## The shear modulus of crystals that contain phosphorus and a search for a target value

The task: among 9 crystals that contain phosphorus, find one whose shear modulus is 36.1 GPa, within 0.3 GPa. We run GFN1-xTB in tblite for one crystal at a time.

We already know the volume per atom of each candidate from earlier calculations:

| candidate | structure | volume per atom (Å³) |
|---|---|---|
| InP | WC type | 20.8 |
| Al8AsP7 | Pmm2 | 21.4 |
| BP | wurtzite | 12.0 |
| AlGa3SbAs2P | Pm | 24.1 |
| AlGa3In2As3P3 | P1 | 23.5 |
| AlGaInP3 | Pm | 23.1 |
| Al3Ga2As4P | Imm2 | 22.3 |
| Al5Ga2As6P | Cm | 22.2 |
| Al4SbP3 | Amm2 | 22.1 |

Among crystals that contain phosphorus, a larger volume per atom mostly goes with a lower shear modulus, according to earlier results. That helps us pick the next candidate.

Our first calculation is for AlGa3In2As3P3. It gives 29.2 GPa. Too low. The next candidate should have a smaller volume per atom. We choose Al3Ga2As4P, whose volume per atom is 22.3 Å³, and get 30.7 GPa. We are below the target. So we look for a smaller volume per atom. Al8AsP7, at 21.4 Å³, gives 36.0 GPa. This is the crystal we were looking for.